Among 9 crystals that contain silicon, we search for a density of 9.445 g/cm³, with a tolerance of 0.300 g/cm³. The density is calculated for one candidate after another, with MACE-MPA-0 in MACE. The following table lists the mean atomic mass of the candidates, which is already known.

| candidate | structure | mean atomic mass (u) |
|---|---|---|
| Mn3W2Si | P6_3/mmc | 93 |
| Mg4SiSnO8 | P2/m | 27 |
| Y3Si6N11 | P4bm | 29 |
| Nb3VSiC3 | P3m1 | 49 |
| Si4Ge3Sn2C | Cm | 58 |
| Si3C2 | Imm2 | 22 |
| Cu2SiS3 | Cc | 42 |
| PtRu3Si2Ge2 | Amm2 | 87 |
| ZrSi4C5 | P3m1 | 26 |

The choice was guided by earlier results for crystals that contain silicon. In that group, those with a higher mean atomic mass mostly have a higher density.

We start with ZrSi4C5. The result is 3.758 g/cm³. This is too low. So we pick a crystal with a higher mean atomic mass: Si4Ge3Sn2C, with 58 u. It gives 4.523 g/cm³. Since the result is too low, we look for a higher mean atomic mass. Mn3W2Si has 93 u. Its result is 12.494 g/cm³. A straight line through the last two results puts the target at a mean atomic mass of about 80 u. Of the crystals left, PtRu3Si2Ge2 comes closest, at 87 u. It gives 10.191 g/cm³. At this point no candidate is left to try in the expected range. The search rule and the earlier results put the mean atomic mass of the wanted crystal between 58 u and 87 u. The closest we found was PtRu3Si2Ge2, at 10.191 g/cm³. The search ends without a crystal that fits.